## Pressure and the density of ZrNb5N6 (Cmmm)

Calculations with PBE in Quantum ESPRESSO show at which pressure the density of ZrNb5N6 (Cmmm) comes to 8.123 g/cm³, within 0.020 g/cm³. Only the settings 0, 3, 6, 9 and 12 GPa are available for runs.

At 0 GPa, the first run yields 8.037 g/cm³.

A value that is too low calls for a change of setting. Since pressure raises the density, the change went toward 3 GPa. This gave 8.118 g/cm³. The result lies within the tolerance. No further runs are needed.